The task: among 17 crystals of space group P-62m, find one with a volume per atom of 10.5 Å³, within 0.8 Å³. Each candidate takes a PBE calculation in VASP 6.6.1, run one after another.

The mean atomic mass of every candidate is already known:

```
candidate  mean atomic mass (u)
Al2InN3                    35.1
SiBr5                      71.3
Si2Sn5                     92.8
Zr4Ag                      94.6
ZrH5                       16.0
Zr6InPb2                  119.6
B4N3                       12.2
Si3Sn2                     64.3
Mg5O                       22.9
Al3S4I                     42.0
Y3TaF2                     80.9
TaRu2                     127.7
SiGe2                      57.8
Mo4C3                      60.0
SiAs5                      67.1
AlCu5                      57.5
GaS5                       38.3
```

Earlier results show a rule for crystals of space group P-62m: if the mean atomic mass is higher, the volume per atom is mostly larger too. The choice follows this rule.

1. Starting with Si3Sn2, we get a volume per atom of 31.6 Å³.
2. This lies above the target. A crystal with a lower mean atomic mass comes next, namely B4N3 (12.2 u), and the result is 11.0 Å³.

This is the crystal we were looking for.